The exercise asked which of 13 crystals that contain magnesium had an effective electron mass of 0.486 mₑ, within 0.030 mₑ. The effective electron mass was calculated with PBEsol in VASP, one candidate at a time.

Before the search, we gathered the minimum direct gap of each candidate from earlier calculations:

| candidate | structure | minimum direct gap (eV) |
|---|---|---|
| Mg3Zr2O7 | I4/mmm | 1.27 |
| MgCdHgTe3 | P3m1 | 0.29 |
| Mg2Zn2Te3S | Pm | 0.52 |
| Mg2ZnC3N6 | C2/m | 3.13 |
| Mg2CrWO8 | Amm2 | 2.59 |
| MgZn2SeS2 | Imm2 | 2.00 |
| MgCdSn2O6 | Pmn2_1 | 1.58 |
| BaMgHfTiO6 | Pmmm | 2.27 |
| MgZnAl4Se8 | F-43m | 1.67 |
| MgGa2GeN4 | Pmm2 | 0.99 |
| Mg3ZnO4 | Pm-3m | 3.36 |
| MgAl2Se2S2 | I4_1md | 1.73 |
| MgZn2O3 | Cc | 1.54 |

The choice was guided by earlier results for crystals that contain magnesium: among them, a larger minimum direct gap mostly came with a larger effective electron mass. We began with MgZn2O3 and obtained 0.231 mₑ. Since the value was below the target, the search moved to a larger minimum direct gap with MgAl2Se2S2, at 1.73 eV, which gave 0.367 mₑ. A straight line through the last two results put the target at a minimum direct gap of about 1.90 eV. Of the remaining candidates, MgZn2SeS2 came nearest, at 2.00 eV, and gave 0.169 mₑ. Contrary to the rule of thumb, the value for MgZn2SeS2 lay further from the target, which showed that minimum direct gap alone did not decide the outcome. We continued. Since the value was below the target, the search moved to a larger minimum direct gap with BaMgHfTiO6, at 2.27 eV, which gave 0.483 mₑ. The value was close enough to 0.486 mₑ, and the search stopped with this crystal.